The question considered here is which of 15 crystals of space group R-3m that contain phosphorus reaches a maximum zone-centre phonon frequency without LO shift of 371.2 cm⁻¹ to within 20.0 cm⁻¹. Calculations in MACE 0.3.16 with MACE-MPA-0 address it, candidate by candidate.

Previous calculations have established the volume per atom of each candidate. The table below presents these values.

```
candidate  volume per atom (Å³)
LaMgPO                     19.6
Sc5PN4                     12.7
ThP2C                      16.7
LaCuPO                     17.5
Al6P2C3                    14.4
LaCdPO                     20.4
GaP                        20.6
Li4CdP2                    19.2
Hf5P4C                     16.5
Al2AsP                     17.2
SrAg4P2                    20.2
Lu2BiP                     24.9
Ge3Sn3P8                   22.0
Fe2PI                      17.4
BaAu4P2                    21.6
```

Among crystals of space group R-3m that contain phosphorus, a larger volume per atom has generally been found to accompany a lower maximum zone-centre phonon frequency without LO shift in earlier results. The selection of candidates is guided accordingly. The first candidate is Ge3Sn3P8, with a maximum zone-centre phonon frequency without LO shift of 318.6 cm⁻¹. The result is below the target, which points to a crystal with a smaller volume per atom. For BaAu4P2, with a volume per atom of 21.6 Å³, the value obtained is 171.3 cm⁻¹. With BaAu4P2, the result diverged from the target in spite of the rule of thumb, which suggests that more than the volume per atom is involved. Since the result falls short of the target, the next candidate is chosen with a smaller volume per atom. This is Li4CdP2, with a volume per atom of 19.2 Å³, and its calculation yields 374.2 cm⁻¹. This crystal is therefore the one that was sought, and the search ends after three runs.